The task was to find the strain along [001] under uniaxial stress that brought the band gap of Mo2TeSe2S (Cm) to 0.619 eV, within 0.010 eV. Calculations were done with r2SCAN+D3(BJ) in VASP 6.6.1. The available runs covered -1.2, 0, +1.2 and +2.4 % and no other settings.

At 0 %, the first result was 0.536 eV. Too low, with no direction known from one run: the next run was at -1.2 % and gave 0.626 eV.

This met the target of 0.619 eV within the tolerance after two runs in total. Interpolating between runs, exactly 0.619 eV would have been reached at about -1.11 %.